Calculations with Quantum ESPRESSO 7.5 at the PBEsol level were carried out candidate by candidate to find which of 10 crystals that contain mercury has a minimum direct gap of 0.7 eV within 0.1 eV. Earlier calculations provide the volume per atom for every candidate, as summarized below.

```
candidate,structure,volume per atom (Å³)
Cs2HgO2,I4/mmm,27.483
HgPbO2,R-3m,20.375
K2HgCl2F2,I4/mmm,26.475
Mg2Hg3Te5,Imm2,34.184
Ba2HgB2O6,R-3m,13.912
Ba2Al2HgO6,R-3m,16.462
Zn4Hg4Se3S5,Cm,23.301
Hg3Pb2Se5,I-4m2,32.464
Zn3Hg2Te5,I-4m2,30.558
CdHgW2O8,P2,12.770
```

For crystals that contain mercury, earlier results indicate that the minimum direct gap is mostly smaller where the volume per atom is larger. We use this to guide the choice.

For the first candidate, CdHgW2O8, the calculation gives 2.4 eV.

As the result is too high, Zn4Hg4Se3S5 was taken next because of its larger volume per atom, 23.301 Å³, and it gives 0.2 eV.

On a linear estimate from the two most recent results, the target corresponds to a volume per atom near 20.908 Å³. The closest remaining candidate is HgPbO2, at 20.375 Å³. Its result is 1.8 eV.

The search therefore concludes without finding a suitable crystal. According to the guiding rule and the values obtained so far, the volume per atom of the wanted crystal should lie between 20.375 Å³ and 23.301 Å³, but every untried candidate lies outside this window. The nearest value, 0.2 eV, was found for Zn4Hg4Se3S5.